The target was a maximum zone-centre phonon frequency without LO shift of 563.80 cm⁻¹, with a tolerance of 30.00 cm⁻¹, and the candidates were 12 crystals that contain sodium. Each run used PBEsol in VASP and covered a single candidate. Earlier calculations had given the mean nearest-neighbour distance for every candidate. These values are collected in the following table.

| candidate | structure | mean nearest-neighbour distance (Å) |
|---|---|---|
| NaScTi2O6 | P4/mmm | 2.0455 |
| NaLiTa2O6 | Fm-3m | 2.1336 |
| Na4HgAs2 | R-3m | 2.7734 |
| NaLaTi2O6 | P4/mmm | 2.0766 |
| Na3BrCl2 | P-6m2 | 2.8434 |
| NaTa3O8 | Pmmn | 1.9042 |
| RbNaPtI6 | F-43m | 2.9392 |
| NaSnAs | P6_3mc | 2.8071 |
| NaVO2 | R-3m | 2.1067 |
| Na2Se | antifluorite | 2.9335 |
| NaCdCuTe2 | P-4m2 | 2.8117 |
| KNa2AgO2 | I4mm | 2.1968 |

Among crystals that contain sodium, earlier results showed that the maximum zone-centre phonon frequency without LO shift was mostly lower where the mean nearest-neighbour distance was larger. The search followed this trend.

Starting with NaTa3O8, we found a maximum zone-centre phonon frequency without LO shift of 990.63 cm⁻¹.

Since the last result was too high, a candidate with a larger mean nearest-neighbour distance was taken. For KNa2AgO2 (2.1968 Å), 534.65 cm⁻¹ was obtained.

The value was close enough to 563.80 cm⁻¹, and the search stopped with this crystal.